Among 10 crystals that contain aluminium, one with a formation energy of -1.6135 eV/atom within 0.0600 eV/atom is sought. Each candidate is calculated separately using PBEsol in the unnamed plane-wave code. Values of the mean nearest-neighbour distance from earlier calculations are available for the candidates and are summarised below.

```
candidate,mean nearest-neighbour distance (Å)
TiTaAl5W (P4/mmm),2.754
AlGa3Sb2As2 (Cm),2.505
Al2GaIn2B3P8 (Pm),2.165
LaScAl2O6 (R32),1.958
TaAl3Co6Ni2 (Pmm2),2.438
Al2Ga3Sb5 (R3m),2.651
TiAlWMo (F-43m),2.708
AlNi7 (I4/mmm),2.443
Al5GaIn2As8 (I-4m2),2.483
AlGa2InAsN3 (Cm),1.980
```

The choice was guided by earlier results for crystals that contain aluminium, in which a larger mean nearest-neighbour distance mostly comes with a higher formation energy.

The first calculation is for Al2GaIn2B3P8 and gives -0.1373 eV/atom.

Since the value is too high, the next candidate should have a smaller mean nearest-neighbour distance. LaScAl2O6 (1.958 Å) is chosen and gives -3.2833 eV/atom.

A straight line through the last two results puts the target at a mean nearest-neighbour distance of about 2.068 Å. Of the candidates left, AlGa2InAsN3 comes nearest, with 1.980 Å, and it gives -0.2789 eV/atom.

Based on the results and the rule used to guide the search, the crystal sought should have a mean nearest-neighbour distance between 1.958 Å and 1.980 Å. None of the remaining candidates falls within these limits, so the search was stopped. The nearest value came from AlGa2InAsN3 (-0.2789 eV/atom).